From 12 crystals that contain magnesium, a crystal with a volume per atom of 27.83 Å³, within 0.70 Å³, is to be found. Candidates are calculated singly with PBEsol in ABINIT 10.8.3.

Each candidate is listed below together with its known mean atomic mass.

| candidate | structure | mean atomic mass (u) |
|---|---|---|
| Ba2Mg4BiAs3 | Cm | 81 |
| MgCuSn | half-Heusler | 69 |
| MgSc | CsCl type | 35 |
| MgHgSe2 | P-4m2 | 96 |
| MgCu2 | cubic Laves | 50 |
| MgSnN2 | P3m1 | 43 |
| MgTe | zinc blende | 76 |
| Mg4AgPd3Sb4 | P-43m | 84 |
| Mg2Cu2SnSb | P-4m2 | 69 |
| LiMg | P4/mmm | 16 |
| Mg2ZnCdTe4 | P3m1 | 92 |
| Mg4SiGeO8 | F-43m | 23 |

Among crystals that contain magnesium, a higher mean atomic mass has mostly been found together with a larger volume per atom in earlier calculations, and the search is guided accordingly.

1. For MgCu2, the first candidate, the volume per atom comes out as 13.88 Å³.
2. Too low. A higher mean atomic mass is chosen next, that of MgHgSe2 (96 u), which yields 27.41 Å³.

The crystal sought is thus identified after two runs.